Using PBEsol in VASP 6.6.1, we will search for the biaxial strain in the (0001) plane at which the density of Al2In3Sb3As2 (R3m) comes to 5.240 g/cm³, allowing a deviation of 0.010 g/cm³. Keep in mind that runs can only be done at the following settings: -3, -2, -1 and 0 %.

As a first run, we take 0 %. This gives 5.097 g/cm³. So far the value is too low. Since stretching a crystal usually lowers its density, the next setting should lie on the side this points to, so we try -2 %. It gives 5.243 g/cm³. That is within the tolerance of the target, so the search is finished.